The task: find the pressure at which InSe (P6_3/mmc) has a lattice parameter c of 16.81 Å, within 0.03 Å. We calculate with rev-vdW-DF2 in VASP 6.6.1. We restrict the search to 0, 0.5, 1 and 2 GPa, since these are the only settings at which a run is possible.

We begin at 1 GPa, which gives 16.61 Å. The value so far is too low. Since pressure usually shortens the lattice parameters, we move to 0.5 GPa, which gives 16.75 Å. We are moving toward the target, but too slowly. A run further on, at 0 GPa, gives 16.92 Å. The target, 16.81 Å, lies between the results for 0 GPa and 0.5 GPa, but neither is within the tolerance. The closest is 0.5 GPa, with 16.75 Å. A straight line between the two results reaches the target at about 0.32 GPa.